The question here is at which pressure the mean nearest-neighbour distance of YTaPb2O6 (P4/mmm) comes within 0.0020 Å of 2.1602 Å. I answered it with PBE calculations in VASP 6.6.1. Only the settings 0, 4, 8 and 12 GPa are open to calculation here.

My first run was at 0 GPa, and the result is 2.2055 Å. The current value is too high. From physics, pressure usually brings the atoms closer together. The next setting is therefore 8 GPa, and there the value is 2.1738 Å. Taking the last two runs and joining them by a straight line gives about 11.4 GPa for the target. Running 12 GPa, the closest available, gives 2.1603 Å. This is within the tolerance, so I ended the search here.